Searching crystals that contain sulfur for a given Debye temperature

Among 16 crystals that contain sulfur I want to find one with a Debye temperature of 417.9 K, within 10.0 K. The Debye temperature is computed with PET-MAD-S 1.6 in UPET for one candidate after another.

Earlier calculations give me the volume per atom for each candidate, as follows.

\begin{tabular}{lrr}
\hline
candidate & structure & volume per atom (Å³) \\
\hline
Zn5Hg3SeS7 & P3m1 & 22.268 \\
TiWMoSnS8 & P-1 & 20.505 \\
NbS & NiAs type & 15.665 \\
Nb3S4 & P6\_3/m & 19.555 \\
In2Au2SeS3 & C2 & 25.136 \\
Na2Mg2CS & P4mm & 18.235 \\
Zn3Cd2SeS4 & Cm & 22.333 \\
VInS2O2 & Cmmm & 15.188 \\
NaYS2 & R-3m & 22.711 \\
HfS & WC type & 17.067 \\
Zn10TeSe8S & Cm & 22.934 \\
SnPbTeS & C2/m & 29.643 \\
Li2AlInS4 & I-4 & 21.321 \\
MgAlInTe2S2 & C2 & 29.148 \\
Cd4TeSe2S & Cm & 29.388 \\
MgCu3Se2S2 & P3m1 & 19.925 \\
\hline
\end{tabular}

Within crystals that contain sulfur, earlier results point to a trend: the volume per atom and the Debye temperature mostly move in opposite directions. I choose the next candidate with this in mind.

Starting with NaYS2, I get 378.6 K. Since the value lies below the target, I choose a crystal with a smaller volume per atom. This is Li2AlInS4 (21.321 Å³), which gives 331.3 K. This goes against the rule of thumb: Li2AlInS4 takes me further from the target. So the volume per atom is not the whole story, and I keep going. Since the value lies below the target, I choose a crystal with a smaller volume per atom. This is HfS (17.067 Å³), which gives 410.3 K. That meets the target 417.9 K within the tolerance, so the search ends with this crystal.